### Search over share of Cu replaced by Pd for a wanted lattice parameter a of CuRh (WC type)

At which share of Cu replaced by Pd would the lattice parameter a of CuRh (WC type) come to 2.6544 Å, within 0.0040 Å? This was determined by PET-OMat-S calculations in UPET 0.3.1. Runs were possible only at the following settings: 0, 33.3, 66.7 and 100 %.

The first run, at 100 %, gave 2.7399 Å. A value that was too high came from the first run, which had used the setting at the end of the range. The search therefore continued with 66.7 % on the only side left, and this run gave 2.7096 Å.

A linear estimate from the last two runs put the target at about 6 %, so the next run was made at the nearest available setting, 0 %. It gave 2.6545 Å. This was within the tolerance of the target, and the search ended after three runs.